Which of 14 crystals that contain tungsten has a density of states near the Fermi level of 0.27 states/eV per atom, within 0.03 states/eV per atom? The density of states near the Fermi level is calculated with PBEsol in FLEUR for one candidate at a time. The crystal structures were relaxed beforehand with r2SCAN. The mean atomic mass of each candidate is already known:

```
candidate        mean atomic mass (u)
TiW (R-3m)                     115.85
Ti3WC4 (I4/mmm)                 46.94
Ti2TaW3 (P3m1)                 138.03
Ta3W2C5 (C2/m)                  97.06
WMo (Cmme)                     139.90
TaWMo (Amm2)                   153.58
TiIrWMo (F-43m)                129.97
RuW3 (P2/m)                    163.15
IrRuWMo (Pmmm)                 143.27
NbW2CN2 (Amm2)                  83.44
Al5W (R32)                      53.12
TiVWN3 (Imm2)                   54.11
WAs2 (C2/m)                    111.23
VWC2 (P-6m2)                    64.70
```

Earlier results for crystals that contain tungsten show that those with a higher mean atomic mass mostly have a higher density of states near the Fermi level. This guides the choice of candidates.

Starting with TiIrWMo, the calculation gives 0.76 states/eV per atom. A candidate with a lower mean atomic mass should bring the value down. The next one is VWC2, whose mean atomic mass is 64.70 u, and it gives 0.51 states/eV per atom. Above target. Ti3WC4, whose mean atomic mass is lower at 46.94 u, gives 0.30 states/eV per atom. This meets the target. Result: Ti3WC4, 0.30 states/eV per atom, after three runs.